This entry looks for the biaxial strain in the (001) plane at which CdNi3N (Pm-3m) has a density of 8.861 g/cm³, within 0.020 g/cm³. The runs use PBEsol in the unnamed code. Only 0, +1, +2 and +3 % can be used as settings.

The first calculation is done at 0 %. It gives 9.176 g/cm³.

A value that is too high calls for a change of setting. It is known that stretching a crystal usually lowers its density. This points to +1 %. With +1 %, the value is 9.073 g/cm³.

A linear estimate from the last two runs puts the target near +3.1 %. The run is made at +3 %, the closest available setting. The result is 8.867 g/cm³.

The result meets the target within the tolerance. No further runs are needed.